## The density of crystals of space group R-3m that contain chlorine and the choice of one crystal to match a target

The target was a density of 3.178 g/cm³, with a tolerance of 0.100 g/cm³, and the candidates were 12 crystals of space group R-3m that contain chlorine. Each run used MACE-MPA-0 in MACE and covered a single candidate.

The mean atomic mass of each candidate was already known and was listed in the table below.

```
candidate,mean atomic mass (u)
Li4ICl3,33
K2LiLuCl6,47
Rb2LiLuCl6,57
Ba2PCl,85
K4NaCl5,36
Cu2H3ClO3,24
Cs2LiLuCl6,66
Ag2ICl,95
Sn2SbCl,99
RbKInCuCl6,52
SnPbCl4,78
Na2HCl,21
```

For crystals of space group R-3m that contain chlorine, earlier results indicated that a higher mean atomic mass mostly went with a higher density. We used this to choose among the candidates. The first candidate was Cs2LiLuCl6, whose density came out as 3.624 g/cm³. The last value exceeded the target, so Rb2LiLuCl6, with its lower mean atomic mass of 57 u, was calculated next, giving 3.257 g/cm³. This crystal met the target within the tolerance, and the search ended after two runs.